This part of the data set asks at which pressure the lattice parameter c of Ba2ZrTiO6 (P4/mmm) reaches 8.078 Å, within 0.009 Å. The answer comes from calculations with CHGNet 0.3.0 in the chgnet package. Calculations exist at 0, 3, 6 and 12 GPa. Settings in between were not run.

Starting at 0 GPa, the calculation gives 8.242 Å. Because pressure usually shortens the lattice parameters, a value that is too high tells us which side to search next. The next setting is 3 GPa, with a result of 8.190 Å. A linear estimate from the last two runs gives about 9.5 GPa. The next run is therefore at 12 GPa, the nearest available setting, and the result is 8.072 Å. Since this falls within the tolerance, the search is complete.